Question: which pressure gives MgSnO2 (Imma) a lattice parameter b of 5.513 Å, within 0.003 Å? It is answered by runs with PET-MAD-S 1.6+D3(BJ) in UPET 0.3.1. At settings other than 0, 2, 4 and 8 GPa, no runs are possible.

Run one is made at 0 GPa and gives 5.526 Å. So far the result is too high, and pressure usually shortens the lattice parameters. This points to 4 GPa as the next setting. It gives 5.492 Å.

Next comes 2 GPa, the available setting nearest to 1.5 GPa, where a straight line through the last two runs reaches the target. It gives 5.512 Å. The search therefore ends here, after three runs, with a result close enough to 5.513 Å.